# Searching crystals that contain oxygen for a given Debye temperature

Here's a search through 10 crystals that contain oxygen for a Debye temperature of 607.7 K (tolerance 10.0 K). Each Debye temperature is a PBEsol calculation in VASP, done one candidate at a time. These are the volume per atom values from earlier calculations, one per candidate:

```json
[
  {"candidate": "KNaSb2O6 (R3)", "volume per atom (Å³)": 14.56},
  {"candidate": "LuAlO3 (R3m)", "volume per atom (Å³)": 11.32},
  {"candidate": "Ba2NbFeO6 (P4/mmm)", "volume per atom (Å³)": 13.18},
  {"candidate": "ZrO2 (I4_1/amd)", "volume per atom (Å³)": 14.22},
  {"candidate": "ScTaO4 (I-4m2)", "volume per atom (Å³)": 13.12},
  {"candidate": "TiWO5 (Pmc2_1)", "volume per atom (Å³)": 15.97},
  {"candidate": "Li3NbO4 (I-42m)", "volume per atom (Å³)": 11.31},
  {"candidate": "LaYSi2O7 (C2)", "volume per atom (Å³)": 13.64},
  {"candidate": "MgCO3 (R-3c)", "volume per atom (Å³)": 9.28},
  {"candidate": "ScAlGaBiO6 (R3)", "volume per atom (Å³)": 10.85}
]
```

Earlier results for crystals that contain oxygen show that a larger volume per atom mostly goes with a lower Debye temperature, so that's a useful guide for picking the next candidate.

The first calculation is for Li3NbO4. It gives 459.8 K.

Since the result is below the target, I picked a crystal with a smaller volume per atom, MgCO3 with 9.28 Å³, and got 743.2 K.

The linear estimate from the last two results is a volume per atom of about 10.25 Å³. ScAlGaBiO6 comes closest among those left, with 10.85 Å³, and gives 506.8 K.

After three runs, I have to report that the search came up empty. The results and the search rule both point to a volume per atom somewhere between 9.28 Å³ and 10.85 Å³, and there's no untried candidate in that interval. ScAlGaBiO6's value of 506.8 K was the nearest we got.